### Search over biaxial strain in the (001) plane for a chosen density of Si5GeN8 (I-4)

For Si5GeN8 (I-4), the biaxial strain in the (001) plane giving a density of 3.65 g/cm³, to within 0.01 g/cm³, was sought through a series of calculations with GFN1-xTB in tblite. The available settings were limited to -0.8, 0, +0.8 and +1.6 %, and no runs were made at other values.

Starting at 0 %, the calculation returned 3.62 g/cm³.

The value so far was too low. Since stretching a crystal usually lowers its density, the next run used −0.8 %, which gave 3.65 g/cm³.

This was within the tolerance, and the search ended.